For Mg3ZnO4 (Pmmm) we ask which strain along [100] under uniaxial stress gives a band gap of 5.42 eV within 0.01 eV. The answer comes from a series of G0W0@PBE calculations carried out in VASP. The structures used here had already been relaxed with another method, PBEsol. The available settings are -3, -2, -1 and 0 %, and no others can be used for a run.

The starting run at 0 % comes out at 5.26 eV.

With the first run at one end of the range giving too low a value, the search can only continue toward the other end. The next step is -1 %, which yields 5.28 eV.

The direction was right, the step too short. At -2 %, further on, the result is 5.35 eV.

Drawing a straight line through the last two points, we expect the target at about -3.0 %. At -3 %, the nearest setting we can use, the result is 5.42 eV.

With this, we are within the tolerance of the target, and no further runs are needed.